Which of 10 point defects in crystals that contain titanium has a substitution energy of 1.499 eV, within 0.100 eV? To answer this, the substitution energy was calculated for one candidate at a time with PBEsol in the unnamed code.

From earlier calculations, the distance to the site's neighbours is already known for every candidate. These values are collected below.

```
candidate  crystal structure                      defect  mean distance to neighbours (Å)
Hf2TiN3               P2_1/m   O-doped, cell of 24 atoms                           2.2863
TiO2                P4_2/mnm  Lu-doped, cell of 24 atoms                           2.1521
TiB2                  P6/mmm  Mn-doped, cell of 54 atoms                           2.3467
Hf3TiN4                 C2/m   C-doped, cell of 48 atoms                           2.1937
TiN                rock salt  Lu-doped, cell of 32 atoms                           2.1919
Ti3PtSi4                  Pm  Ta-doped, cell of 32 atoms                           2.6424
BaTiO3                  Amm2  Ce-doped, cell of 30 atoms                           2.7207
Ti3Al               P6_3/mmc   W-doped, cell of 24 atoms                           2.8195
TiSi2                   Cmcm  Nb-doped, cell of 30 atoms                           2.6755
SrTiO3                I4/mcm  Gd-doped, cell of 40 atoms                           2.1513
```

The choice of candidates was guided by earlier results for point defects in crystals that contain titanium, in which those with a larger distance to the site's neighbours mostly show a lower substitution energy.

The first candidate is W-doped Ti3Al, with a calculated substitution energy of 0.436 eV.

Since the value falls short, a candidate with a smaller distance to the site's neighbours comes next. That is Ta-doped Ti3PtSi4 (2.6424 Å), which gives 0.733 eV.

The linear estimate based on the last two results is a distance to the site's neighbours of about 2.1856 Å. Of the candidates not yet calculated, Lu-doped TiN (2.1919 Å) lies nearest and yields 0.755 eV.

Since the value is below the target, the next choice is Gd-doped SrTiO3, whose distance to the site's neighbours is smaller at 2.1513 Å. The result is 3.326 eV.

As the value is above the target, Lu-doped TiO2 is chosen next for its larger distance to the site's neighbours of 2.1521 Å, and it gives 1.517 eV.

This crystal is therefore the one sought, and the search ends here.